The target was a volume per atom of 11.787 Å³, within 0.600 Å³, among 11 crystals of space group P4mm. Calculations used r2SCAN+rVV10 in VASP 6.6.1, one candidate at a time. The candidates and their known mean atomic masses are listed below.

\begin{tabular}{lr}
\hline
candidate & mean atomic mass (u) \\
\hline
LiTiO3 & 20.6 \\
Pb4TeSe3 & 149.2 \\
MgSn5S6 & 67.5 \\
LaFeO3 & 48.6 \\
ZnCdGeO3 & 49.7 \\
ZnSn3O4 & 60.7 \\
ZnCdSnO3 & 57.4 \\
Cu2Ag2TeSe & 91.6 \\
MgPbO2 & 65.9 \\
ZnCdPbO3 & 72.2 \\
Pb2SeS & 131.4 \\
\hline
\end{tabular}

Earlier data on crystals of space group P4mm linked a higher mean atomic mass with a larger volume per atom in most cases. This relation, limited to crystals of space group P4mm, directed the search.

The first candidate was Cu2Ag2TeSe, with a calculated volume per atom of 18.607 Å³. Since the value exceeded the target, ZnCdGeO3 was chosen for its lower mean atomic mass of 49.7 u. Its result was 14.079 Å³. A straight line through the two latest results set the target near a mean atomic mass of 28.5 u, so LiTiO3, at 20.6 u, was calculated next. It gave 11.475 Å³. This was the crystal sought, and the search for 11.787 Å³ ended after three runs.